This search finds the share of Na replaced by Cs for which NaCl (rock salt) reaches a transverse speed of sound of 1.51 km/s, with a tolerance of 0.06 km/s. Runs use PBEsol in Quantum ESPRESSO. Permitted settings for the runs are 0, 25, 75 and 100 %. Intermediate values are not available.

At 0 %, the result is 2.63 km/s.

The first run already used a setting at the end of the range, and its value came out too high. That leaves only the settings on one side of it, so the next run uses 75 %. It gives 1.53 km/s. This is close enough to 1.51 km/s. The search is complete.